Target effective hole mass among crystals that contain indium

Using PW91 in SIESTA, I calculate the effective hole mass of 13 crystals that contain indium one at a time until one gives 2.912 mₑ within 0.100 mₑ.

The minimum direct gap of each candidate is known from earlier calculations and is listed below.

```
candidate   structure  minimum direct gap (eV)
GaInO3            R3c                    1.326
AlInB2N4         P3m1                    0.903
ScIn3O6            Cm                    1.503
Al2InAsP2        P3m1                    1.495
AlInCu2O4        P2/m                    0.974
AlInO3            R3c                    2.183
Ga5In3N8           Pm                    0.630
GaInCu2O4        P2/m                    0.389
InBN2            P3m1                    0.787
InAgPt3O8         R3m                    0.530
Al4In2As5P         Cm                    1.109
GaInP2            R3m                    0.484
AlInAs2           R3m                    0.335
```

My choice was guided by earlier results for crystals that contain indium. In these, a larger minimum direct gap mostly comes with a larger effective hole mass.

I start with Ga5In3N8, whose effective hole mass comes out at 0.224 mₑ. That is too low, so I take a crystal with a larger minimum direct gap next: AlInO3, with 2.183 eV. It gives 2.902 mₑ. This is the crystal I was looking for.